To find which of 12 films with (001) faces reaches an ionisation energy of 7.053 eV within 0.100 eV, the candidates are calculated one after another with the unnamed plane-wave code at the r2SCAN+rVV10 level.

The table below lists the band gap of each candidate, taken from earlier calculations.

| candidate | crystal structure | film | band gap (eV) |
|---|---|---|---|
| CdO(001) | rock salt | 4.7 Å | 0.41 |
| ZrSiO4(001) | I4_1/a | 10.5 Å | 4.56 |
| PbS(001) | rock salt | 12.1 Å | 1.69 |
| ZnMoO4(001) | P2/c | 7.3 Å | 2.64 |
| NbNiO4(001) | P2/c | 9.9 Å | 0.57 |
| BaMoO4(001) | I4_1/a | 6.3 Å | 4.41 |
| BeO(001) | P4_2/mnm | 12.1 Å | 6.13 |
| MgO(001) | rock salt | 12.6 Å | 4.24 |
| MoPbO4(001) | I4_1/a | 9.2 Å | 2.74 |
| TaInO4(001) | P2/c | 5.2 Å | 3.39 |
| TiO2(001) | I4_1/amd | 12.0 Å | 1.76 |
| SrGeF6(001) | Fm-3m | 12.6 Å | 6.83 |

The choice of candidates was guided by earlier results for films with (001) faces, in which a larger band gap is mostly accompanied by a higher ionisation energy.

The search starts with PbS(001), for which the calculation gives 4.636 eV.

Since the target is undershot, the next candidate is BeO(001), whose band gap is larger at 6.13 eV, and it returns 7.299 eV.

The value lies above the target, which points to a candidate whose band gap is smaller. For ZrSiO4(001), with 4.56 eV, the result is 7.731 eV.

That ZrSiO4(001) moves the result away from the target shows the limits of the rule of thumb, since the band gap is not all that counts. Because the last value is too high, TaInO4(001) is chosen next for its smaller band gap of 3.39 eV, yielding 7.206 eV.

A straight line through the last two points indicates a band gap of about 3.05 eV, and MoPbO4(001), whose band gap of 2.74 eV is the nearest among the rest, returns 7.088 eV.

This value matches the target of 7.053 eV within the tolerance, so this crystal is the one sought.